The biaxial strain in the (001) plane required for the mean nearest-neighbour distance of Ti4Cu3Ag (Amm2) to reach 2.612 Å, within a tolerance of 0.001 Å, is located by a series of PET-MAD-S 1.6 runs in UPET 0.3.1. The accessible settings were limited to -1, 0, +1 and +2 %, and no intermediate values were considered.

An initial run at +1 % yields 2.622 Å. -1 % was tried next, because the value so far was too high and stretching a crystal usually moves its atoms apart. It gave 2.603 Å.

A straight line through the last two runs reaches the target at about -0.1 %. The nearest available setting, 0 %, gives 2.612 Å. The target of 2.612 Å is thus met within the tolerance, and no further runs were required.